The task is to identify which of 12 crystals of space group Immm has a band gap of 0.9 eV, within 0.1 eV. The band gap is calculated for one candidate at a time with LDA in VASP 6.6.1. Earlier calculations provide the mean nearest-neighbour distance for each candidate. These values are given in the following table.

| candidate | mean nearest-neighbour distance (Å) |
|---|---|
| Sc3Al2N5 | 2.106 |
| K2PtSe2 | 2.785 |
| Mg4HgO5 | 2.072 |
| GaO | 1.939 |
| TaNb2CN2 | 2.171 |
| NiIr2Si6 | 2.361 |
| Sc6InN7 | 2.206 |
| Sc4InN5 | 2.204 |
| CoPt2Si6 | 2.337 |
| Hf3GeO8 | 1.966 |
| ZrGa6Fe6 | 2.471 |
| ZrHf4N5 | 2.225 |

Earlier results for crystals of space group Immm show that those with a larger mean nearest-neighbour distance mostly have a smaller band gap. This guides the choice of the next candidate.

1. A first calculation, for ZrHf4N5, gives 0.0 eV.
2. With the result too low, a candidate with a smaller mean nearest-neighbour distance is selected, namely Hf3GeO8 at 1.966 Å. It yields 2.2 eV.
3. Drawing a straight line through the two most recent results gives a mean nearest-neighbour distance of roughly 2.119 Å. Among those left, Sc3Al2N5 (2.106 Å) is nearest and yields 0.3 eV.
4. The linear estimate based on the last two results corresponds to a mean nearest-neighbour distance of approximately 2.062 Å. The next candidate is therefore Mg4HgO5, with 2.072 Å, which gives 0.9 eV.

This crystal meets the target of 0.9 eV within the tolerance and is the one sought.